### Which of the crystals of space group Cm has the wanted net spin moment per atom

Which of 10 crystals of space group Cm has a net spin moment per atom of 0.304 μB, within 0.060 μB? We calculate the net spin moment per atom for one candidate at a time with r2SCAN in VASP 6.6.1. The geometries come from an earlier relaxation with PBEsol. From earlier calculations, the candidates have these densities of states near the Fermi level:

| candidate | DOS within 0.2 eV of the Fermi level (states/eV per atom) |
|---|---|
| CoCu5Pt | 0.414 |
| FePt3B4 | 0.310 |
| Fe3CoNi3 | 0.829 |
| FeNi3B4 | 0.329 |
| CoNi2Cu3 | 0.643 |
| AlCo | 0.585 |
| NbVSe5 | 0.291 |
| Co4Ni2Ru | 0.962 |
| CoNi2Ag3 | 0.732 |
| Fe3CoPt3 | 0.702 |

Among crystals of space group Cm, those with a higher density of states near the Fermi level mostly have a larger net spin moment per atom, according to earlier results. The search follows this. The first candidate is AlCo. Its net spin moment per atom comes out as 0.410 μB. That is too high. So we take a crystal with a lower density of states near the Fermi level: FeNi3B4, at 0.329 states/eV per atom. It gives 0.165 μB. The last two results, joined by a straight line, point to a density of states near the Fermi level of about 0.474 states/eV per atom. Nearest among the remaining crystals is CoCu5Pt, with 0.414 states/eV per atom. Its result is 0.269 μB. This is the crystal we looked for.